Target: a volume per atom of 12.0 Å³, within 0.9 Å³, among 10 crystals of space group Cc. Candidates are calculated sequentially with PBE in VASP. Below, the candidates are listed together with their mean atomic mass, which is known beforehand.

| candidate | mean atomic mass (u) |
|---|---|
| Au2PbS3 | 116 |
| GaCuSiO4 | 32 |
| Si5GeN8 | 23 |
| MnCoAsP7 | 41 |
| Ga2Se3 | 75 |
| ScAl2N3 | 23 |
| NbAlBi | 110 |
| Si5GeP8 | 33 |
| In3SbP2 | 88 |
| K5BaCrAs4 | 62 |

Earlier results for crystals of space group Cc show that those with a higher mean atomic mass mostly have a larger volume per atom, and this guides the choice of the next candidate.

The first candidate is Si5GeN8, with a calculated volume per atom of 11.0 Å³. As the value falls short of the target, a crystal with a higher mean atomic mass is chosen next. This is GaCuSiO4, at 32 u, and the result is 11.8 Å³. That matches the target within the tolerance, and the search stops.